## Biaxial strain in the (001) plane required for a given volume per atom of TiN (rock salt)

The target is a volume per atom of 9.44 Å³ ± 0.02 Å³ for TiN (rock salt). The biaxial strain in the (001) plane is varied, and each setting is evaluated with PBEsol in VASP. Only the settings -1, 0, +1 and +2 % can be used for the runs.

The first run, at -1 %, gave 9.16 Å³.
As the result is too low and stretching a crystal usually gives it more volume, the search was moved accordingly. With 0 %, 9.30 Å³ was obtained.
From a straight line through the last two points, the target is expected at approximately +1.0 %, so the nearest available setting, +1 %, was used next, giving 9.45 Å³.
This is within the tolerance of the target, and the search was ended after three runs.